# Finding the biaxial strain in the (001) plane that gives PbTe (rock salt) the wanted in-plane stress

I want to know at which biaxial strain in the (001) plane the in-plane stress of PbTe (rock salt) comes to 0.7 GPa, within 0.1 GPa. To find out, I run PBEsol calculations in VASP. For this question, I am limited to -1, -0.5, +0.5 and +1 %.

At −1 % the calculation gives −1.4 GPa.
My result is too low at this point. Since more stretching needs more tensile stress, the next setting should be +0.5 %. It gives 0.6 GPa.
That is close enough to the target of 0.7 GPa, and I stop after two runs.